At which biaxial strain in the (0001) plane does the mean nearest-neighbour distance of Hf6O (P-31c) come to 2.2773 Å, to within 0.0010 Å? We answer this question with PET-OMat-S calculations in UPET. Calculations are available only at the following settings: -1, 0, +1 and +2 %.

A first calculation at 0 % gives a value of 2.2704 Å.

Because stretching a crystal usually moves its atoms apart, a result that is too low tells us on which side of the current setting to look. The next run uses +1 % and yields 2.2770 Å. The result is within the tolerance, so the target of 2.2773 Å is met and no further runs are needed.